Goal: among 10 crystals of space group P2 that contain oxygen, find one whose mean nearest-neighbour distance is 1.9999 Å, allowing 0.0050 Å either way. We run PBEsol in Quantum ESPRESSO for one candidate at a time. The table below gives the mean atomic mass of each candidate, which is known beforehand.

```
candidate  mean atomic mass (u)
ScCuW2O8                  50.35
InCuW2O8                  56.17
GaCuW2O8                  52.41
La2TaNbO8                 56.64
AlCuW2O8                  48.85
LaYTa2O8                  59.81
ZrHfTi2O8                 41.12
GeSn3O8                   46.40
NbSiGeO6                  32.18
Hf2TiGeO8                 50.46
```

To choose among the candidates, we lean on earlier results for crystals of space group P2 that contain oxygen. In those, a higher mean atomic mass mostly came with a larger mean nearest-neighbour distance. Our first calculation is for Hf2TiGeO8. The result is 1.9277 Å. To bring the value up, we choose a crystal with a higher mean atomic mass, namely La2TaNbO8 (56.64 u). The result is 2.0005 Å. The result falls inside the tolerance, so this crystal is the one we were after.